Screening films that contain zinc by band gap

Using r2SCAN in the unnamed code, we calculate the band gap of 11 films that contain zinc one at a time until one comes to 2.083 eV, within 0.100 eV.

The following table summarises what earlier calculations tell us about the mean nearest-neighbour distance of each candidate.

| candidate | crystal structure | film | mean nearest-neighbour distance (Å) |
|---|---|---|---|
| Zn2CdHg2Te5(010) | Imm2 | 6.7 Å | 2.7061 |
| ZnInAsTe(11-20) | R3m | 10.7 Å | 2.5259 |
| ZnAlNO(100) | Pca2_1 | 8.2 Å | 1.8133 |
| SrZn2CdO4(110) | – | 9 Å, Sr at the surface | 2.1475 |
| ZnGaAu(10-10) | P-62m | 6.3 Å | 2.6003 |
| Hf4ZnCuPt2(110) | – | 9 Å, Zn at the surface | 2.7660 |
| Mg4Zn3O7(100) | C2/m | 9.5 Å | 2.0292 |
| ZnCd2Hg2S5(010) | Cm | 4.1 Å | 2.3804 |
| ScZnGaO4(11-20) | R3m | 6.5 Å | 1.9145 |
| MgZnTe2(110) | – | 11 Å, Te at the surface | 2.6462 |
| LaMg2Zn2(100) | I4/mmm | 6.5 Å | 2.7413 |

Previous results for films that contain zinc point to a simple trend, in which those with a larger mean nearest-neighbour distance mostly have a smaller band gap. The choice of candidates follows this trend. Starting with LaMg2Zn2(100), we get 0.000 eV. Too low, so we move to a smaller mean nearest-neighbour distance and try SrZn2CdO4(110) (2.1475 Å). Its result is 0.375 eV. The value is too low. ZnAlNO(100) has a smaller mean nearest-neighbour distance, namely 1.8133 Å, so it comes next, giving 2.236 eV. Drawing a straight line through the last two points, we expect the target at a mean nearest-neighbour distance of roughly 1.8408 Å. ScZnGaO4(11-20), with 1.9145 Å, is nearest among those left. Its result is 3.258 eV. For ScZnGaO4(11-20) the result moved the wrong way, against the rule of thumb, which shows that the mean nearest-neighbour distance does not settle everything. The search continues. To bring the result down, we choose Mg4Zn3O7(100), whose mean nearest-neighbour distance is larger at 2.0292 Å. The calculation gives 2.148 eV. With this result inside the tolerance, the search has found its crystal after five runs.